Setting the strain normal to the plane of Al2SbAs (R3m) through adjustment of the biaxial strain in the (0001) plane

The aim is to find the biaxial strain in the (0001) plane at which the strain normal to the plane of Al2SbAs (R3m) reaches 1.04 %, to within 0.10 %. This is answered with MACE-MPA-0 calculations in MACE. Runs may be carried out at -1.5, -0.75, +0.75 and +1.5 %, and at no other settings.

A first calculation at +1.5 % returns -0.94 %. The value so far is too low. Since a crystal that is stretched in a plane usually gets thinner across it, the next setting lies on the side this indicates, and +0.75 % gives -0.48 %. A straight line through the last two runs reaches the target at about -1.73 %. The nearest available setting is -1.5 %, which gives 1.04 %. With this the target of 1.04 % is met to within tolerance, and no further runs are needed.